**Adjusting biaxial strain in the (110) plane to reach a chosen minimum optical phonon frequency in Zr2SiGeO8 (I-4m2)**

Target: a minimum optical phonon frequency of 114.88 cm⁻¹ for Zr2SiGeO8 (I-4m2), within 1.00 cm⁻¹. To get there, the biaxial strain in the (110) plane is changed and each run is calculated in the unnamed code with r2SCAN. Calculations are limited to -1, 0, +1 and +2 %.

The first setting tried is +2 %, which gives 134.49 cm⁻¹. Too high on the first run, which already used an extreme setting. The remaining choices all lie on one side. Trying 0 %: 122.60 cm⁻¹. On a linear estimate the target lies at about −1.3 %. The closest setting that can be run is −1 %: 114.59 cm⁻¹. Close enough to 114.88 cm⁻¹. Stopped after three runs.